Using tblite 0.8.0 with GFN1-xTB, we search for the pressure at which the volume per atom of ZrWSe5 (I4mm) equals 35.75 Å³, allowing 0.70 Å³. Runs can be performed at 0, 1.5, 3 and 6 GPa, but not at any intermediate setting.

Our first run is at 0 GPa and gives 39.57 Å³. Because pressure lowers the volume per atom, a value that is too high points toward 3 GPa. That run gives 35.89 Å³. That result meets the target of 35.75 Å³ within the tolerance, and we stop after two runs.